The target is an ionisation energy of 6.1 eV, with a tolerance of 0.1 eV, among 8 sheets that contain zirconium. Each candidate is calculated in turn with r2SCAN+rVV10 in VASP. From earlier calculations, the candidates have the following values of the mean nearest-neighbour distance.

```
candidate           form  mean nearest-neighbour distance (Å)
ZrNCl       single layer                                2.338
ZrI2        single layer                                2.938
ZrSnS4          3 layers                                2.557
Zr2HfSnSe8  single layer                                2.668
ZrIN            2 layers                                2.456
ZrS2            2 layers                                2.566
ZrHfSn2S8   single layer                                2.538
ZrHfSn2Se8  single layer                                2.668
```

Earlier results for sheets that contain zirconium show that those with a larger mean nearest-neighbour distance mostly have a lower ionisation energy. This guides the choice of candidates. First in line is ZrHfSn2S8, with an ionisation energy of 6.9 eV. With the result too high, Zr2HfSnSe8 follows, having a larger mean nearest-neighbour distance of 2.668 Å. It gives 6.1 eV. This crystal is the one that was looked for, found after two runs.